Crystals of space group Pmn2_1 screened for a target density of states near the Fermi level

Among 14 crystals of space group Pmn2_1, the task is to find one with a density of states near the Fermi level of 0.621 states/eV per atom, within 0.020 states/eV per atom. The density of states near the Fermi level is calculated with LDA in FLEUR, one candidate at a time. Before these calculations, the structures were relaxed with PBEsol.

For each candidate, the mean atomic mass is already known and is given in the following table.

| candidate | mean atomic mass (u) |
|---|---|
| NiPdGe2 | 78 |
| TiAl2Ni | 40 |
| TiCoGe2 | 63 |
| Pt2SiGe | 123 |
| ZnCuSi2 | 46 |
| CoCuSi2 | 45 |
| NiPtSiGe | 89 |
| PtIrSiGe | 122 |
| NiPtGe2 | 100 |
| TiPtSi2 | 75 |
| CuAg2Sn | 99 |
| TiIrGe2 | 96 |
| ZrNiSi2 | 52 |
| MnCoB2 | 34 |

For crystals of space group Pmn2_1, earlier results indicate that the density of states near the Fermi level is mostly lower where the mean atomic mass is higher. The choice of candidates follows this trend.

The first candidate is ZnCuSi2, and its density of states near the Fermi level comes out at 0.373 states/eV per atom. The result is below the target. We therefore move to a crystal with a lower mean atomic mass, namely MnCoB2 (34 u), which gives 0.617 states/eV per atom. That value is close enough to 0.621 states/eV per atom, so this crystal is the one sought, found after two runs.